A mean nearest-neighbour distance of 2.462 Å, within 0.002 Å, was sought for Ga2AsP (P-4m2) by varying the biaxial strain in the (100) plane. All runs were performed with GFN1-xTB in tblite. Runs are restricted to the settings -1, 0, +1 and +2 %.

The search was begun at +1 %, where 2.467 Å was obtained. The result up to this point was too high. This, together with the fact that stretching a crystal usually moves its atoms apart, led to -1 % being calculated next, and 2.445 Å was obtained. With the target enclosed by the runs at -1 % and +1 %, the setting 0 % was chosen in between. It yielded 2.459 Å. The search ended without a suitable setting. The target of 2.462 Å lies between the results for the neighbouring settings 0 % and +1 %, but neither is within the tolerance. The closer of the two is 0 %, with 2.459 Å, and a straight line between the two results reaches the target at about +0.4 %.